Among 11 crystals of space group Pmmn, we look for a density of states near the Fermi level of 0.269 states/eV per atom, within 0.030 states/eV per atom. Calculations with PBE in VASP test the candidates one after another. The structures were relaxed beforehand with PBEsol, a different method.

The table lists the known mean atomic mass of each candidate:

```
candidate	mean atomic mass (u)
ZrHfN2	74.4
HfTaSi2	103.9
NiSi	43.4
Co3Ag	71.2
ZrHfSi2	81.5
HfNbSi2	81.9
RuB2	40.9
PtIr	193.7
ZrTiC2	40.8
PtIr3	192.9
NiPtGe	108.8
```

For crystals of space group Pmmn, earlier results help. When the mean atomic mass is higher, the density of states near the Fermi level is mostly higher as well. The choice follows this trend.

First up: RuB2, with a density of states near the Fermi level of 0.211 states/eV per atom. The value is below the target. Next is Co3Ag, with a higher mean atomic mass of 71.2 u. It gives 1.064 states/eV per atom. Draw a straight line through the last two results. It reaches the target near a mean atomic mass of 43.0 u. The closest remaining candidate is NiSi (43.4 u), which gives 0.274 states/eV per atom. This is within the tolerance. It is the crystal we were looking for.